## Search among crystals that contain indium for a wanted formation energy

Target formation energy -1.0676 eV/atom, tolerance 0.0400 eV/atom, among 11 crystals that contain indium. Calculations one candidate at a time, PET-OMAD-S+D3(BJ) in UPET. Earlier calculations give the following mean nearest-neighbour distance for the candidates.

| candidate | structure | mean nearest-neighbour distance (Å) |
|---|---|---|
| Al3InAs2N2 | C2 | 2.07 |
| ScInN2 | R-3m | 2.24 |
| YInN2 | R-3m | 2.35 |
| InAlSb2 | Pmc2_1 | 2.67 |
| GaInAs2 | Amm2 | 2.48 |
| AlIn3Sb2As2 | Fmm2 | 2.57 |
| Sc2GaInN4 | P-42m | 2.02 |
| GaIn2AsP2 | Imm2 | 2.41 |
| YSc4InN6 | Cm | 2.19 |
| In4GeBi2Te | I-42m | 2.70 |
| In2CuAuTe2Se2 | C2 | 2.49 |

Among crystals that contain indium, those with a larger mean nearest-neighbour distance have mostly had a higher formation energy in earlier results. The choice follows this trend. Run 1: InAlSb2. Result -0.0029 eV/atom. A smaller mean nearest-neighbour distance should lower the result. Candidate YSc4InN6 (2.19 Å) gives -1.7689 eV/atom. A straight line through the last two results puts the target at a mean nearest-neighbour distance of about 2.38 Å. Nearest among those left: YInN2 (2.35 Å), giving -1.0042 eV/atom. The result is too high. The next candidate is ScInN2, with a smaller mean nearest-neighbour distance of 2.24 Å. It gives -1.0623 eV/atom. That matches the target within tolerance. The search ends with this crystal.